Tuning the volume per atom of HfRuMoN3 (I4mm) by pressure

I want to find the pressure at which HfRuMoN3 (I4mm) has a volume per atom of 10.282 Å³, within 0.040 Å³. For this, I run PBEsol calculations in VASP 6.6.1. The protocol allows runs at 0, 4, 8 and 16 GPa and at no other settings.

The first run, at 0 GPa, gives 10.633 Å³. So far the value is too high. It is known that pressure lowers the volume per atom. I therefore choose 8 GPa as the next setting and obtain 10.293 Å³. This is close enough to 10.282 Å³, so no further run is needed.